The question is which of 12 crystals that contain phosphorus has a minimum direct gap of 1.8 eV, within 0.1 eV. The minimum direct gap is calculated with PBE+D4 in CP2K, one candidate at a time. Before these calculations, all structures were relaxed with PBEsol. The table lists the known mean atomic mass of each candidate.

\begin{tabular}{lr}
\hline
candidate & mean atomic mass (u) \\
\hline
AlGa2In3P6 (P31m) & 58.06 \\
BaAlPO3F2 (P-62c) & 35.16 \\
Ga2AsP (P3m1) & 61.34 \\
Na3As2PI2 (Fmm2) & 62.95 \\
Al3InAs3P (Pm) & 56.44 \\
AlGa2P3 (I-4m2) & 43.23 \\
Na3As2PBr2 (Fmm2) & 51.20 \\
BP (wurtzite) & 20.89 \\
Ca4P2O (I4/mmm) & 34.04 \\
AlGa4InAs2P4 (Cm) & 57.87 \\
GaP (zinc blende) & 50.35 \\
InP (zinc blende) & 72.90 \\
\hline
\end{tabular}

Earlier results for crystals that contain phosphorus show a trend. Those with a higher mean atomic mass mostly have a smaller minimum direct gap. This guides the choice of candidates. First, BP is tried. Its minimum direct gap is 2.8 eV. The value lies above the target. So the next candidate should have a higher mean atomic mass. AlGa2P3 is chosen, at 43.23 u. Its result is 1.8 eV. This crystal matches the target of 1.8 eV. The search is complete after two runs.